Selecting among crystals of space group R32 that contain tungsten by formation energy

Which of 10 crystals of space group R32 that contain tungsten reaches a formation energy of -0.109 eV/atom, to within 0.020 eV/atom? Candidates are calculated in turn with PBEsol in the unnamed code.

The table below lists the volume per atom of every candidate, taken from earlier calculations.

```
candidate  volume per atom (Å³)
TaW2N3                   10.237
Ta3Al2W3                 16.072
Ti3Al2W3                 15.468
WTeO6                    12.268
Zr3W3Sb2                 18.485
Al2W3Mo3                 15.034
Nb3Al2W3                 16.045
CrWMoN3                   9.384
Hf3W3Sb2                 18.204
Ti3W3Sb2                 16.391
```

Earlier results for crystals of space group R32 that contain tungsten show that those with a larger volume per atom mostly have a higher formation energy, and this guides the choice of candidates. The first candidate is Ti3Al2W3, with a formation energy of -0.158 eV/atom. The next candidate, Nb3Al2W3, has a larger volume per atom of 16.045 Å³, chosen because the last result was too low. Its result is -0.124 eV/atom. This is the crystal sought, and the search ends.